# Minimum direct gap screening across crystals that contain phosphorus

Question: which of 9 crystals that contain phosphorus has a minimum direct gap of 2.1 eV, within 0.1 eV? The minimum direct gap is calculated with PBE in CP2K 2026.2, one candidate at a time. The calculations used structures previously relaxed with PBEsol. Each candidate is listed with its mean atomic mass, which is already known.

| candidate | structure | mean atomic mass (u) |
|---|---|---|
| AgP2 | P2_1/c | 56.61 |
| Lu2AsPO8 | I-4m2 | 48.65 |
| GaIn6P7 | R3m | 69.68 |
| K4HgP2 | R-3m | 59.85 |
| K4CuAgP2 | C2/m | 48.72 |
| Ru3OsP8 | C2/m | 61.77 |
| ZrP2S6 | Fdd2 | 38.39 |
| AlGa7As5P3 | Cm | 61.41 |
| AlGaSbP | Pm | 62.36 |

The selection uses a trend seen in earlier results for crystals that contain phosphorus: a higher mean atomic mass mostly comes with a smaller minimum direct gap.

First, AlGaSbP is calculated, giving 0.5 eV. The value is below the target. The next candidate, K4CuAgP2, has a lower mean atomic mass (48.72 u) and gives 1.2 eV. The result is too low. ZrP2S6, with a lower mean atomic mass of 38.39 u, follows and gives 2.1 eV. With a deviation from 2.1 eV inside the tolerance, this crystal is the one sought.